The volume per atom of BaPI (Cc) is to be brought to 37.5 Å³ (tolerance 0.1 Å³) by varying the biaxial strain in the (010) plane. Each run uses PBE in the unnamed plane-wave code. Available settings for the runs: 0, +0.8, +1.6 and +2.4 %. No other values can be run.

Initial setting 0 %. Result: 36.8 Å³. Current value: too low. Since stretching a crystal usually gives it more volume, the next setting is +0.8 %. Result: 37.0 Å³. From a linear estimate through the last two points, the target lies at about +2.80 %. The nearest setting available is +2.4 %, which gives 37.6 Å³. The target was 37.5 Å³, and this result is within tolerance. Done.